Selection by Young's modulus from crystals that contain nickel

Target: Young's modulus of 148.4 GPa (tolerance 4.0 GPa). Candidates: 14 crystals that contain nickel. Method: CHGNet 0.3.0, the chgnet package, one candidate per run.

Table: volume per atom per candidate, from earlier calculations.

```
candidate       structure  volume per atom (Å³)
TiZnNi3SiO8           R3m                10.304
MgTi2NiO6              R3                10.443
CoNiF4               Cmmm                11.851
Ni3Cu2SbO8           R-3m                10.871
Ti2CdNiO6              R3                11.230
TiNiO3                R-3                10.377
NiCuO4               Imma                11.276
Y2ZnNiO6              R-3                11.091
Ba4FeNiO8              Pc                17.651
MnNiSb       half-Heusler                17.309
ZrTiCoNiO6             R3                11.143
NiSi               P4/mmm                11.141
CdNiO2               R-3m                11.491
Na2NiF6             Fm-3m                12.336
```

The choice of the next candidate follows a trend seen in earlier results for crystals that contain nickel: a larger volume per atom mostly comes with a lower Young's modulus.

Candidate 1: Na2NiF6, result 34.9 GPa.

The value is too low. TiNiO3, whose volume per atom is smaller at 10.377 Å³, is calculated next and gives 148.1 GPa.

Search complete: this crystal meets 148.4 GPa.